We have been determining, by calculation with PBE+D3(BJ) in VASP 6.6.1, which biaxial strain in the (0001) plane gives ZrSe2 (CdI2 type) a maximum zone-centre phonon frequency without LO shift of 230.18 cm⁻¹ to within 0.90 cm⁻¹. Only the settings 0, +1, +2 and +3 % were available for runs, and no values between them have been computed.

The search opened with a run at 0 %, which gave 248.71 cm⁻¹. After the first run, made at an extreme of the range, came out too high, the direction of the search was fixed, and the following run at +1 % produced 242.80 cm⁻¹. A linear estimate from the latest two points places the target at roughly +3.1 %, and the run at the nearest setting, +3 %, returned 230.62 cm⁻¹. The result matches the target of 230.18 cm⁻¹ within the tolerance, and with three runs made the search was finished.

The runs discussed in this report are summarised below, arranged in the order in which they were performed.

| strain (%) | max. phonon at Γ, no LO shift (cm⁻¹) |
|---|---|
| 0 | 248.71 |
| 1 | 242.80 |
| 3 | 230.62 |